# Adjusting the share of Ga replaced by Al to set the mean nearest-neighbour distance of Ga2CO (R3m)

We sought the share of Ga replaced by Al at which Ga2CO (R3m) had a mean nearest-neighbour distance of 1.929 Å, within 0.003 Å, and answered the question with PBE+D3(BJ) in CP2K. Calculations could be performed at 0, 25, 50, 75 and 100 %, and at these settings alone.

The first run, at 75 %, gave 1.919 Å. The value was too low. Since one run alone did not indicate the direction, a second one followed at 25 %, giving 1.930 Å. This result met the target of 1.929 Å within the tolerance, which ended the search after two runs. An interpolation between the runs placed a value of exactly 1.929 Å at about 29.5 %.